The question was at which share of B replaced by Ga the density of BP (zinc blende) reaches 3.0 g/cm³, within 0.1 g/cm³. It was answered by calculations with PBEsol in Quantum ESPRESSO. The settings at which runs are possible are limited to 0, 25, 50, 75 and 100 %.

A value of 3.8 g/cm³ was obtained from the first run, at 50 %. Too high a value was obtained, and one run does not show which way to go. A second run at 25 % gave 3.5 g/cm³.

The last step went the right way but not far enough, so 0 %, further on, was run next. It gave 3.0 g/cm³. The target of 3.0 g/cm³ is met within the tolerance, so no further runs were needed.